# Screening crystals of space group P4mm for a given minimum direct gap

This section looks for a minimum direct gap of 2.174 eV, within 0.080 eV, among 13 crystals of space group P4mm. We compute the minimum direct gap of each candidate separately, with PBEsol in VASP. Earlier calculations provide the formation energy for each candidate, as listed in the table.

\begin{tabular}{lr}
\hline
candidate & formation energy (eV/atom) \\
\hline
Sr2TiPbO6 & -2.4730 \\
CaNbNO2 & -2.3499 \\
Na2Mg2CS & -0.2218 \\
TaNb2SbO10 & -2.2837 \\
Sr2Au2SeSF2 & -1.9195 \\
BaTiO3 & -3.2201 \\
SrCaTi2O6 & -3.2514 \\
LaLuCu2Te2O2 & -1.8504 \\
CsTlICl & -1.3475 \\
Rb2Cu2TeSe & -0.5099 \\
KLaScTaO6 & -3.1887 \\
Cs2Mg2SbP & -0.6026 \\
TiPbSO2 & -1.9184 \\
\hline
\end{tabular}

Earlier results for crystals of space group P4mm show that those with a higher formation energy mostly have a smaller minimum direct gap. This guides the choice of candidate.

1. First comes Rb2Cu2TeSe. Its result is 0.352 eV.
2. Too low. The next candidate should have a lower formation energy. KLaScTaO6, at −3.1887 eV/atom, gives 1.965 eV.
3. This lies below the target. We therefore try SrCaTi2O6, whose formation energy is lower, at −3.2514 eV/atom. Its result is 2.403 eV.
4. Since the result is too high, BaTiO3 comes next. Its formation energy of −3.2201 eV/atom is higher. The calculation gives 2.166 eV.

The crystal matches the target within the tolerance. The search ends.